The aim here is a strain normal to the plane of −0.7 % for Al2Sn (Immm), to within 0.1 %, by adjusting the biaxial strain in the (010) plane. Each trial is a calculation with PBE in VASP. The calculations can only be carried out at a fixed set of settings, namely -1.6, -0.8, +0.8 and +1.6 %.

At +1.6 %, the starting point, the result is −1.7 %.

With the current result too low, physics offers a clear hint: a crystal that is stretched in a plane usually gets thinner across it. Following that hint, the search moves to +0.8 %, which gives −0.7 %.

This result is within the tolerance, which brings the search to an end.